Which of 12 crystals that contain boron has an effective hole mass of 1.103 mₑ, within 0.060 mₑ? Calculations with PBE in GPAW 26.7.0 are run for one candidate at a time.

The minimum direct gap of every candidate is known from earlier calculations. The following table collects these values.

<table>
<tr><th>candidate</th><th>structure</th><th>minimum direct gap (eV)</th></tr>
<tr><td>B4P3N</td><td>Pmm2</td><td>0.703</td></tr>
<tr><td>B3BiO6</td><td>C2</td><td>4.273</td></tr>
<tr><td>InBN2</td><td>P-4m2</td><td>0.717</td></tr>
<tr><td>SnPbB2O6</td><td>R-3</td><td>3.779</td></tr>
<tr><td>ScBN2</td><td>Cm</td><td>0.741</td></tr>
<tr><td>B2PN</td><td>R3m</td><td>1.337</td></tr>
<tr><td>AlBP2</td><td>P-4m2</td><td>0.772</td></tr>
<tr><td>Sc2Al5BN8</td><td>P3m1</td><td>2.711</td></tr>
<tr><td>ScIn2BN4</td><td>Pm</td><td>0.982</td></tr>
<tr><td>ZrHgB2O6</td><td>R-3</td><td>3.116</td></tr>
<tr><td>ZrZnB2O6</td><td>R-3</td><td>4.050</td></tr>
<tr><td>ZrCdB2O6</td><td>R-3</td><td>4.323</td></tr>
</table>

The choice among candidates rests on a trend seen earlier for crystals that contain boron. There, a larger effective hole mass mostly accompanies a larger minimum direct gap.

1. The first candidate is B2PN. Its effective hole mass comes out as 0.302 mₑ.
2. Since the result is too low, a candidate with a larger minimum direct gap is chosen. ZrHgB2O6 has a minimum direct gap of 3.116 eV and gives 1.102 mₑ.

This crystal meets the target of 1.103 mₑ within the tolerance. Two runs were needed in total.